## Searching sheets that contain chlorine for a given ionisation energy

Here 15 sheets that contain chlorine are searched for an ionisation energy of 7.880 eV, within 0.100 eV. PBE runs in Quantum ESPRESSO take them one after another. Known from earlier calculations, the band gap values of the candidates are as follows.

```
candidate     band gap (eV)
Ga2NCl                2.167
MgMnCl4               2.044
Zn3SiGe2Cl18          2.444
HgSnCl4               1.869
PbCl2                 3.071
LiInCl4               3.426
HgCl2                 2.452
CuTe2Cl               0.849
AgPb4ClO4             2.878
LiAlCl4               4.575
LiGaCl4               3.317
MgZnCd2Cl8            4.096
Al2NCl                2.481
In2NCl                0.926
CuCl                  1.504
```

In earlier results on sheets that contain chlorine, band gaps and ionisation energies mostly rise together: a larger band gap, a higher ionisation energy. That guides the choice.

Starting with In2NCl gives 5.604 eV. The last result is below the target, so the search moves to a larger band gap. PbCl2, with 3.071 eV, gives 7.364 eV. A straight line through the last two results puts the target at a band gap of about 3.700 eV. Closest among those left is LiInCl4 (3.426 eV), which gives 8.046 eV. Linear estimate from the last two results: a band gap near 3.340 eV. Of the remaining candidates, LiGaCl4, at 3.317 eV, comes nearest. Result: 7.847 eV. Done in four runs: this crystal is the one that was looked for.